To find the biaxial strain in the (001) plane that brings the volume per atom of Co2Ni3Si10 (Immm) to 12.55 Å³ (within 0.03 Å³), a series of PBEsol calculations was run in VASP. Runs are available only at -2, -1, 0, +1 and +2 %.

Starting at 0 % yields 12.69 Å³. The value so far is too high. Since stretching a crystal usually gives it more volume, the next run moves to −2 %, which gives 12.37 Å³. On a linear estimate the target lies at about −0.9 %. Running at the nearest available setting, −1 %, yields 12.53 Å³. This lies within tolerance of the target of 12.55 Å³, and the search ends after three runs.